Among 10 crystals that contain aluminium, the aim is one with a Young's modulus of 97.9 GPa, give or take 8.0 GPa. The Young's modulus is calculated with PET-OMat-S in UPET for one candidate after another.

Earlier calculations already give the volume per atom of each candidate, as the table shows.

| candidate | structure | volume per atom (Å³) |
|---|---|---|
| La6AlSb | P4/mmm | 31.185 |
| AlCo4W | F-43m | 11.800 |
| LuHfNbAl | Pmm2 | 21.066 |
| AlGa4As5 | R3m | 23.765 |
| AlIn6Sb4P3 | R3m | 31.167 |
| Al2Cu3Ag | P3m1 | 14.088 |
| NbAlC2 | R-3m | 10.675 |
| AlCuIrRu | P4mm | 13.459 |
| AlGa2P2N | I-4m2 | 17.490 |
| AlGa2In2P5 | Cm | 22.908 |

A useful pattern holds for crystals that contain aluminium in earlier results: a larger volume per atom mostly comes with a lower Young's modulus.

Starting with AlIn6Sb4P3, the calculation gives 56.7 GPa. Since the value is below the target, AlGa4As5 follows, its volume per atom of 23.765 Å³ being smaller. It returns 96.0 GPa. This crystal fits, and the search ends here.